**Matching the strain normal to the plane of LaYH6O6 (P-6) to a goal through the biaxial strain in the (0001) plane**

At what biaxial strain in the (0001) plane does the strain normal to the plane of LaYH6O6 (P-6) come to 2.1 %, within 0.2 %? Calculations with PET-OMat-S in UPET answer this. The available settings are limited to -2.4, -1.2, +1.2 and +2.4 %.

The first calculation is done at -1.2 %. It comes out at 1.0 %.

Our current value is too low, and a crystal that is stretched in a plane usually gets thinner across it. The search therefore moves to -2.4 %, which gives 2.1 %. This is close enough to the target, and no further runs are needed.